### Searching crystals of space group P3m1 for a wanted effective electron mass

Among 12 crystals of space group P3m1, we look for one that reaches an effective electron mass of 0.255 mₑ, within 0.020 mₑ, calculating each candidate with PBEsol in Quantum ESPRESSO.

The following table collects the band gap of the candidates, as earlier calculations give it.

\begin{tabular}{lr}
\hline
candidate & band gap (eV) \\
\hline
NaAgB2H8 & 3.4 \\
CsRbSnF6 & 5.5 \\
Mg3Zn2CdTe6 & 1.1 \\
Ca2SbCl & 1.3 \\
Zn2TeSe & 0.5 \\
MgZn5Se6 & 1.3 \\
Y3Al2GaN6 & 1.4 \\
Cd6Te5Se & 0.4 \\
Zn6Te3Se2S & 0.4 \\
CdSiCS & 0.5 \\
Zn2Cd2TeSe3 & 0.4 \\
Al3InAs2P2 & 0.8 \\
\hline
\end{tabular}

The choice follows a trend from earlier results for crystals of space group P3m1: those with a larger band gap mostly have a larger effective electron mass.

The first candidate, NaAgB2H8, gives 0.662 mₑ.

Too high, so we pick a crystal with a smaller band gap, namely Zn2TeSe at 0.5 eV. It yields 0.087 mₑ.

Since the value is too low, we choose Y3Al2GaN6, with a larger band gap of 1.4 eV. The calculation gives 0.252 mₑ.

With this result, the search has found the crystal it needs.